At which strain along [010] under uniaxial stress does the density of Ga3As2P (Cm) come to 4.608 g/cm³ within 0.004 g/cm³? This was determined from a series of GFN1-xTB calculations performed with tblite 0.8.0. Runs are available at -2, -1, 0, +1 and +2 % and at no other settings.

A calculation at 0 % gives a value of 4.599 g/cm³. Because stretching a crystal usually lowers its density, a result that is too low points towards -2 %. The calculation at that setting gives 4.644 g/cm³. The results at -2 % and 0 % enclose the target. A run at the intermediate setting -1 % gives 4.620 g/cm³. The search ends without a setting inside the tolerance. The results for -1 % and 0 %, which are neighbours in the list of available settings, bracket the target of 4.608 g/cm³. The nearer result is that for 0 %, namely 4.599 g/cm³, and a straight line between the two would meet the target at about -0.4 %.

The table below lists all the calculations described above in the order in which they were carried out.

\begin{tabular}{lr}
\hline
strain (\%) & density (g/cm³) \\
\hline
0 & 4.599 \\
-2 & 4.644 \\
-1 & 4.620 \\
\hline
\end{tabular}